Selecting from crystals of space group Pm-3m by effective electron mass

Among 15 crystals of space group Pm-3m, we look for an effective electron mass of 0.280 mₑ, within 0.060 mₑ. The effective electron mass of each candidate is calculated in turn, with PBE in FLEUR. The structures used here had already been relaxed with another method, PBEsol.

The table below lists the band gap of each candidate, taken from earlier calculations.

| candidate | band gap (eV) |
|---|---|
| LiAg3Br4 | 0.78 |
| K3TeF | 2.60 |
| Ca3SbN | 0.37 |
| Li4I3Cl | 4.26 |
| Ba4SeO3 | 1.88 |
| Mg3BiH3 | 1.09 |
| CdPb3F8 | 4.22 |
| CsK3Cl4 | 4.71 |
| Ca4S3O | 2.20 |
| Na3LiH4 | 3.57 |
| Ba4S3O | 1.53 |
| Sr4SeS3 | 2.36 |
| Cd3PbF8 | 2.82 |
| Ba4Se3O | 1.36 |
| Mg3NCl3 | 2.49 |

For crystals of space group Pm-3m, earlier results give a useful rule: the band gap and the effective electron mass mostly rise together, so a larger band gap points to a larger effective electron mass. We let this guide the search.

1. For CsK3Cl4, our first candidate, the calculation gives 0.449 mₑ.
2. Since we are above the target, we move to a smaller band gap. The candidate is Li4I3Cl (4.26 eV), and it gives 0.385 mₑ.
3. From the last two results, a straight line suggests a band gap of roughly 3.52 eV. Among the candidates still open, Na3LiH4 is closest with 3.57 eV. It gives 0.642 mₑ.
4. With Na3LiH4, the result moved away from the target although the band gap pointed the other way. We take this into account and go on. To bring the result down, we pick a crystal with a smaller band gap, namely K3TeF at 2.60 eV. The calculation gives 0.276 mₑ.

That is within the tolerance, so this crystal is the one we wanted.